## Exercise: the lattice parameter b of TiRuS4 (Cmmm) as a function of the pressure

Using Quantum ESPRESSO and PBEsol, we search for the pressure at which TiRuS4 (Cmmm) reaches a lattice parameter b of 7.733 Å within 0.010 Å. Calculations are available only at the following settings: 0, 2.5, 5, 7.5 and 10 GPa.

A first calculation at 0 GPa returns 7.884 Å.

So far the result is too high. We know that pressure usually shortens the lattice parameters. Following that, the next run uses 5 GPa and yields 7.779 Å.

Drawing a straight line through the last two points gives an estimate of about 7.2 GPa. We run the nearest setting, 7.5 GPa, and get 7.734 Å.

Since this result is within the tolerance of the target, no further run is needed.